Question: which of 12 crystals of space group P-4m2 that contain phosphorus has a maximum zone-centre phonon frequency without LO shift of 190.78 cm⁻¹, within 8.00 cm⁻¹? The maximum zone-centre phonon frequency without LO shift is calculated for one candidate at a time with PBE in VASP.

Volume per atom of each candidate, from earlier calculations:

```
candidate,volume per atom (Å³)
Li2MnCoP2,13.45
In4AsP3,27.20
Al4AsP3,21.50
Mg2PbP2,22.27
Ga4AsP3,21.53
Ba2PbP2,34.00
GaIn3P4,24.98
In4SbP2N,25.52
AlBP2,16.02
GaInAsP,25.03
Zn2PCl,25.80
Cr2PCl,21.55
```

For crystals of space group P-4m2 that contain phosphorus, volume per atom and maximum zone-centre phonon frequency without LO shift have mostly moved in opposite directions in earlier results: a larger volume per atom, a lower maximum zone-centre phonon frequency without LO shift. Candidates are picked accordingly.

Run 1: Mg2PbP2. Result 255.64 cm⁻¹. The result is too high. The next candidate is GaInAsP, with a larger volume per atom of 25.03 Å³. It gives 329.56 cm⁻¹. The result for GaInAsP moved away from the target, against the rule of thumb. The volume per atom is not all that counts. Since the value is above the target, Ba2PbP2 follows, with its larger volume per atom of 34.00 Å³. It gives 185.94 cm⁻¹. This crystal meets the target within tolerance, found after three runs. End of search.